At what pressure does the lattice parameter b of Zr2TiPb3O9 (Cmmm) come to 17.294 Å, within 0.020 Å? Calculations with r2SCAN in VASP will settle this. We should keep in mind that runs can only be made at the following settings: 0, 3, 6 and 12 GPa.

The first calculation is done at 0 GPa. It gives 17.487 Å.

The value so far is too high. Since pressure usually shortens the lattice parameters, the next setting should lie on the side this indicates, and so we take 3 GPa, which gives 17.379 Å.

From a linear estimate based on the last two runs, the target should lie near 5.4 GPa. The run at 6 GPa, as close as the settings allow, gives 17.283 Å.

That settles it. At 6 GPa, the result of 17.283 Å lies within the tolerance, after three runs.